## Setting the biaxial strain in the (001) plane to match a wanted density for SnSiO4 (Cmmm)

We want to find the biaxial strain in the (001) plane at which SnSiO4 (Cmmm) has a density of 5.657 g/cm³, give or take 0.009 g/cm³. The runs use PET-OMat-S in UPET. Only the following settings are available for runs: -0.75, 0, +0.75 and +1.5 %.

To begin, we calculate at 0 %. The result is 5.709 g/cm³. Running +1.5 % next gives 5.594 g/cm³. This setting was chosen because the value was too high and stretching a crystal usually lowers its density. A straight line through the last two runs reaches the target at about +0.68 %. The nearest available setting is +0.75 %, which gives 5.652 g/cm³. This meets the target within the tolerance. The search took three runs in total.

Every run so far appears in the table below, in the order in which it was made.

| strain (%) | density (g/cm³) |
|---|---|
| 0 | 5.709 |
| 1.5 | 5.594 |
| 0.75 | 5.652 |